## Searching among films with (001) faces for a target ionisation energy

Among 12 films with (001) faces, one is sought with an ionisation energy of 5.114 eV, within 0.200 eV. Since each ionisation energy must be calculated with HSE06 in the unnamed plane-wave code, the candidates are taken one by one. The crystal structures had been relaxed with PBE before these calculations.

Earlier calculations give the band gap for each candidate, as shown below.

| candidate | crystal structure | film | band gap (eV) |
|---|---|---|---|
| Zr3HfO8(001) | Immm | 6.9 Å | 5.298 |
| Rb3B3H8F4(001) | – | 10 Å, F at the surface | 6.672 |
| RbBH4(001) | – | 10 Å, H at the surface | 6.725 |
| CO2(001) | P4_12_12 | 4.2 Å | 7.318 |
| SrCaSi(001) | Pnma | 9.1 Å | 0.590 |
| Mg2ZnO3(001) | Immm | 9.1 Å | 2.784 |
| Rb3B3H8Cl4(001) | – | 10 Å, Cl at the surface | 2.415 |
| In2WO6(001) | P4_2/mnm | 9.6 Å | 2.833 |
| Si(001) | Ia-3 | 6.7 Å, H-capped | 1.331 |
| RbBiO2(001) | C2/c | 5.0 Å | 3.458 |
| RbF(001) | rock salt | 5.7 Å | 6.369 |
| Mg3Zn2O5(001) | Immm | 15.1 Å | 2.743 |

The choice is guided by earlier results for films with (001) faces, which show that those with a larger band gap mostly have a higher ionisation energy.

The first candidate is SrCaSi(001), and its ionisation energy comes out as 2.638 eV.

The value is below the target, which points to a larger band gap. Accordingly, RbBiO2(001) (band gap 3.458 eV) is calculated and gives 5.112 eV.

The result falls within the tolerance, and the search among the crystals stops here after two runs.